# Searching point defects in crystals that contain mercury for a target maximum gap near the Fermi level

Among 11 point defects in crystals that contain mercury, one with a maximum gap near the Fermi level within 0.030 eV of 1.409 eV is sought. Calculations with PBE in VASP 6.6.1 are run for one candidate at a time.

The table below lists the distance to the site's neighbours of each candidate, taken from earlier calculations.

| candidate | crystal structure | defect | mean distance to neighbours (Å) |
|---|---|---|---|
| Na2HgO2 | I4/mmm | Zn-doped, cell of 25 atoms | 2.171 |
| MgHgSe2 | P-4m2 | Sb-doped, cell of 32 atoms | 2.770 |
| Zn3HgS4 | P3m1 | 6.25% Br, +0.75% biaxial strain in the (0001) plane | 2.857 |
| Cd2HgS3 | P3m1 | Cu-doped, cell of 24 atoms | 2.333 |
| HgSO4 | – | Ga-doped, sheet, cell of 24 atoms | 1.869 |
| ZnCd2HgTe4 | I-4 | Bi-doped, cell of 32 atoms | 3.066 |
| CdHgTeS | P2 | P-doped, cell of 24 atoms | 2.599 |
| MgHg4S5 | R3m | Sb-doped, cell of 30 atoms | 2.646 |
| HgSe | P3_221 | Zn-doped, cell of 24 atoms | 2.450 |
| Zn5HgSe3S3 | P3m1 | P-doped, cell of 36 atoms | 2.421 |
| Cd3HgSe2S2 | Pmm2 | I-doped, cell of 32 atoms | 3.070 |

Within point defects in crystals that contain mercury, earlier results point to a smaller maximum gap near the Fermi level for those with a larger distance to the site's neighbours, in most cases. This serves as a guide in the search.

The search begins with Sb-doped MgHg4S5, which gives 0.261 eV.

The result falls short of the target. Moving to a smaller distance to the site's neighbours, the next candidate is Ga-doped HgSO4 (1.869 Å), which gives 1.402 eV.

This crystal is the one that was looked for, found after two runs.